# Worked exercise: setting the mean nearest-neighbour distance of Bi (R-3m) through the biaxial strain in the (0001) plane

For Bi (R-3m), the question was which biaxial strain in the (0001) plane would bring the mean nearest-neighbour distance to 3.071 Å, within 0.001 Å. Runs with PBEsol in VASP were made to settle it. The available settings were -0.75, 0, +0.75 and +1.5 %, and no calculations were made between or beyond them.

We began at 0 % and obtained 3.079 Å. At this stage the value was too high. It is known that stretching a crystal usually moves its atoms apart. The search therefore continued with -0.75 %, and the result was 3.071 Å. This fell within the tolerance, so the search was complete after two runs.